We are looking among 12 crystals of three elements for one with a volume per atom of 16.739 Å³, give or take 0.600 Å³. Each candidate is calculated separately with r2SCAN in the unnamed plane-wave code.

Here is the mean atomic mass of every candidate, which we know beforehand.

```
candidate           mean atomic mass (u)
Ca2Cr2O5 (P4/mmm)                   29.3
TaMo2N3 (P6_3/mmc)                  69.1
GaAlN2 (P4/mmm)                     31.2
Mo2SiC (P-6m2)                      58.0
Ga3InN4 (P6_3mc)                    47.5
SiGe2Sn (Pmm2)                      73.0
Sc4GaN5 (C2/m)                      32.0
La6LuSc (Pmm2)                     131.7
Ba2ZrO4 (I4/mmm)                    61.4
PdPtTe4 (P-3m1)                    135.3
YCuO2 (R-3m)                        46.1
AgAu2Pt3 (C2)                      181.2
```

For crystals of three elements, earlier results point to a pattern: when the mean atomic mass is higher, the volume per atom is mostly larger as well. We choose candidates with that in mind. The first candidate is La6LuSc, and its volume per atom comes out as 35.072 Å³. Too high. We move to a lower mean atomic mass and take Ca2Cr2O5, with 29.3 u, which gives 11.788 Å³. The linear estimate from the last two results is a mean atomic mass of about 51.1 u. Of those left, Ga3InN4 is nearest at 47.5 u: 12.334 Å³. Too low, which points to a higher mean atomic mass. SiGe2Sn, at 73.0 u, gives 24.951 Å³. A straight line through the last two results puts the target at a mean atomic mass of about 56.4 u. The nearest remaining candidate is Mo2SiC, at 58.0 u, and it gives 12.478 Å³. A linear estimate through the last two points suggests a mean atomic mass near 63.1 u. Ba2ZrO4, with 61.4 u, is the nearest candidate left, and it gives 16.944 Å³. That matches the target 16.739 Å³ within the tolerance, so this is the crystal we wanted.